HfCd2Cu4SnS8 (Amm2): finding the strain along [100] under uniaxial stress that gives the wanted band gap

This search looks for the strain along [100] under uniaxial stress giving HfCd2Cu4SnS8 (Amm2) a band gap of 0.667 eV, with a tolerance of 0.005 eV. Each run is an r2SCAN calculation in VASP. Runs can only be done at -1.6, -0.8, 0, +0.8 and +1.6 %. Nothing in between is available.

A first calculation at 0 % comes out at 0.727 eV. As the value is too high and a single run gives no direction, the next run is at −0.8 %. It comes out at 0.752 eV.

A straight line through the last two runs reaches the target at about +1.92 %. The nearest setting available is +1.6 %, which gives 0.670 eV. That is within the tolerance of the target, so the search stops here after three runs.